Which of the crystals that contain titanium has the wanted elastic constant C11

This section searches 13 crystals that contain titanium for one with an elastic constant C11 of 315.4 GPa. A deviation of 20.0 GPa is allowed. Each candidate is calculated separately with HSE06 in the unnamed plane-wave code. For each candidate, the formation energy is already known from earlier work. The table shows these values.

| candidate | structure | formation energy (eV/atom) |
|---|---|---|
| TiAl5Cu | P4/mmm | -0.228 |
| MgTiN2 | P3m1 | -1.297 |
| Ti3VC4 | I4/mmm | -0.910 |
| Ti3N2 | R-3m | -1.616 |
| TiMnIrGe | F-43m | -0.407 |
| Ti2VC3 | P-3m1 | -0.888 |
| TiAlAg2 | P4/mmm | -0.038 |
| TiAl5Co | P4/mmm | -0.399 |
| Ba2TiTaO6 | Fm-3m | -3.121 |
| TiCu2 | P6/mmm | -0.034 |
| Ti2AlMo | P4/mmm | -0.374 |
| TiAlCu2 | P4/mmm | -0.213 |
| Ti2N2O | I4/mmm | -2.111 |

The choice of candidate follows earlier results. For crystals that contain titanium, the elastic constant C11 mostly falls as the formation energy rises. The first crystal to be calculated is TiAl5Cu. It gives 160.2 GPa. The result falls short of the target. The next crystal needs a lower formation energy. MgTiN2 fits this with -1.297 eV/atom. Its result is 317.7 GPa. This crystal meets the target. No further candidates need to be checked.